Which of 15 crystals that contain rhodium has an effective electron mass of 0.40 mₑ, to within 0.03 mₑ? To answer this, candidates are calculated one after another with PBEsol, using VASP. Earlier calculations give the following values of the minimum direct gap for the candidates.

| candidate | minimum direct gap (eV) |
|---|---|
| Rb2NaRhF6 (Fm-3m) | 1.9 |
| Li2ScRhO4 (P-3m1) | 1.3 |
| Rb2LiRhBr6 (P-3m1) | 1.4 |
| TiRhAs (half-Heusler) | 1.8 |
| Li2GaRhO4 (P-3m1) | 0.5 |
| NbRhGe (half-Heusler) | 1.0 |
| HfRhP (half-Heusler) | 1.0 |
| ZnCdRh4O8 (F-43m) | 0.7 |
| Li2AlRhO4 (P-3m1) | 1.2 |
| NaTl2RhF6 (Fm-3m) | 1.7 |
| RhAgO2 (R-3m) | 0.7 |
| NbRhPb (half-Heusler) | 1.0 |
| ZrRhAs (half-Heusler) | 1.4 |
| MgRh2O4 (spinel) | 1.0 |
| KRhO2 (R-3m) | 1.6 |

Among crystals that contain rhodium, earlier results indicate that a larger minimum direct gap mostly goes with a larger effective electron mass. The selection of candidates is guided accordingly.

The search started from ZnCdRh4O8, for which the calculated effective electron mass is 0.91 mₑ. Since the value exceeds the target, the next candidate was chosen with a smaller minimum direct gap. This is Li2GaRhO4, at 0.5 eV, and the result was 0.40 mₑ. The result matches the target of 0.40 mₑ, so this is the crystal that was looked for.